### Crystals of space group P3m1: looking for a given minimum direct gap

We are looking for a crystal among 12 crystals of space group P3m1 whose minimum direct gap is 4.32 eV, give or take 0.10 eV. Each candidate is calculated separately with WC in SIESTA. The crystal structures had been relaxed with r2SCAN before these calculations.

The table below lists the mean atomic mass of each candidate, which is already known.

| candidate | mean atomic mass (u) |
|---|---|
| LaLuO3 | 72.4 |
| Al2GaSb3 | 81.5 |
| Zn4TeSe3 | 78.3 |
| GeC | 42.3 |
| Sc5BN6 | 26.6 |
| Sc3Ga2InN6 | 39.4 |
| Al5BN6 | 19.1 |
| Zn6Te3Se2S | 80.4 |
| LaScO3 | 46.4 |
| LaAlO3 | 42.8 |
| Al3GaB2N6 | 21.4 |
| La2Lu2Y2O9 | 63.3 |

Among crystals of space group P3m1, a higher mean atomic mass mostly goes with a smaller minimum direct gap, according to earlier results. That helps us decide which candidate to try. First we calculate GeC and get 3.20 eV. To bring the result up, we choose Sc5BN6, whose mean atomic mass of 26.6 u is lower. Its result is 2.00 eV. The result for Sc5BN6 breaks the rule of thumb, a reminder that the mean atomic mass is not the only factor. The search continues. To bring the result up, we choose Al5BN6, whose mean atomic mass of 19.1 u is lower. Its result is 4.30 eV. This is the crystal we were looking for, so the search stops here.